### Setting the share of Ca replaced by Zn to hit a target volume per atom for CaF2 (fluorite)

The question was which share of Ca replaced by Zn brings the volume per atom of CaF2 (fluorite) to 10.4 Å³, give or take 0.2 Å³. I answered it with r2SCAN runs in the unnamed plane-wave code. Keep in mind that the settings are limited to 0, 25, 50, 75 and 100 %.

The first run, at 75 %, gave 11.1 Å³. The value was too high. With one point I didn't know the direction, so I tried 25 %. That gave 12.6 Å³. Drawing a straight line through the last two points gives about 98 %. The closest I could run was 100 %, which gave 10.3 Å³. This lies within the tolerance of the target. The search took three runs.